Calculations with PBE in CP2K are used to find out which pressure brings the lattice parameter a of ZrN (rock salt) to 4.544 Å, to within 0.008 Å. It should be kept in mind that runs are possible only at 0, 4, 8 and 16 GPa.

At 8 GPa, the first calculation gives 4.563 Å.

The current result is too high. From physics it is known that pressure usually shortens the lattice parameters. Following this, the next run used 16 GPa and gave 4.523 Å. In the end, no setting meets the tolerance. The target of 4.544 Å is bracketed by the neighbouring settings 8 GPa and 16 GPa, of which 8 GPa is closer, giving 4.563 Å. If the result changes linearly between them, the target would be reached at about 11.8 GPa.